Finding a crystal with a target volume per atom among crystals of three elements

The aim is to find, among 11 crystals of three elements, a crystal whose volume per atom is 18.089 Å³ to within 0.300 Å³. The volume per atom was computed with PBE+D3(BJ) in VASP, one candidate at a time. We list below the mean atomic mass of all candidates, which is known beforehand.

| candidate | structure | mean atomic mass (u) |
|---|---|---|
| Fe4Te3S | Amm2 | 80 |
| Mo3Se2S4 | Cm | 64 |
| NbTeSe | P3m1 | 100 |
| ZrHf3S8 | P2/m | 74 |
| CuSn5O6 | P4mm | 63 |
| NaCuF2 | P4/mmm | 31 |
| Al3Ga5Se8 | P3m1 | 66 |
| ScAuI4 | C2/m | 125 |
| VPtSe4 | P2/m | 94 |
| ZnGeS3 | R3m | 47 |
| Pt2Se3S | P-1 | 110 |

Among crystals of three elements, a higher mean atomic mass mostly goes with a larger volume per atom, according to earlier results. This guides which candidate to try next.

For the first candidate, ZrHf3S8, the calculation yields a volume per atom of 21.586 Å³. Since the result is too high, we moved to a lower mean atomic mass and calculated CuSn5O6 (63 u), obtaining 16.731 Å³. The linear estimate based on the last two results is a mean atomic mass of about 66 u. We therefore calculated Al3Ga5Se8, whose mean atomic mass of 66 u is the closest among those left, and obtained 24.450 Å³. This is above the target, so we turned to Mo3Se2S4, whose mean atomic mass of 64 u is lower. Its result is 18.165 Å³. The search is complete: this is the crystal being looked for.